The target is a shortest interatomic distance of 2.291 Å (within 0.002 Å) for CoSi (P2_13). Calculations with r2SCAN in the unnamed plane-wave code locate the required pressure. Within this study, simulations are restricted to -2, -1, 0, 1.8, 3, 4.2, 7, 9, 15, 18, 30, 45, 50, 60 and 100 GPa.

At -1 GPa, the initial calculation yields 2.296 Å. At this stage the result is too high. It is known that pressure usually brings the atoms closer together. The search therefore moves to 4.2 GPa, which yields 2.283 Å. The linear estimate from the last two runs is about 1.0 GPa. At 1.8 GPa, nearest to it, the result is 2.288 Å. Next comes 0 GPa, the setting closest to the linear estimate of about 0.4 GPa. It gives 2.292 Å. Since this matches the target of 2.291 Å within the tolerance, no further runs are needed.